Locating a target value of maximum zone-centre phonon frequency without LO shift among crystals of space group Pmm2

Which of 12 crystals of space group Pmm2 has a maximum zone-centre phonon frequency without LO shift of 403.6 cm⁻¹ within 20.0 cm⁻¹? To answer this, candidates were calculated one after another using PET-MAD-S 1.6 as implemented in UPET 0.3.1. The table below gives the bulk modulus of each candidate, taken from earlier calculations.

```
candidate  bulk modulus (GPa)
HfNb2WN4               258.47
Ge5C3                  133.08
NaY2Zn8In               61.70
AlCuSeS                 76.13
Al4As3P                 70.38
AlGaBiSb                46.63
AlGaBiN                 73.05
GaIn3Sb3P               48.33
NbW3C2N2               299.31
NbMo3C2N2              269.61
Zn4TeSe2S               59.07
ZrHf2TiN4              220.09
```

Previous results for crystals of space group Pmm2 show a general tendency for the maximum zone-centre phonon frequency without LO shift to be higher when the bulk modulus is higher, and candidates were chosen with this in mind. For HfNb2WN4, taken first, the result is 665.6 cm⁻¹. Being above the target, this result points to a lower bulk modulus. Ge5C3, with 133.08 GPa, was therefore calculated next and gives 677.1 cm⁻¹. Contrary to the expected trend, Ge5C3 moves the result away from the target, so the bulk modulus cannot be the sole guide. As the result exceeds the target, we turned to AlGaBiSb, whose bulk modulus is lower (46.63 GPa). The calculated value is 311.5 cm⁻¹. From the last two results, a linear estimate gives a bulk modulus of approximately 68.41 GPa. Among the candidates not yet calculated, Al4As3P (70.38 GPa) is nearest, and its value is 412.2 cm⁻¹. The search thus ends with this crystal, whose value agrees with the target of 403.6 cm⁻¹ within the tolerance.